The question was at which biaxial strain in the (0001) plane the volume per atom of W4Se5S3 (P3m1) reaches 18.26 Å³, within 0.06 Å³. We answered it with PBE+D3(BJ) calculations in VASP. Calculations could be set up at -2, -1, 0, +1 and +2 % and at no other settings.

The first run, at 0 %, gave 18.89 Å³. Because stretching a crystal usually gives it more volume and the last result was too high, the next setting followed directly: -2 %. Its run gave 18.27 Å³. That result met the target of 18.26 Å³, and no further runs were made.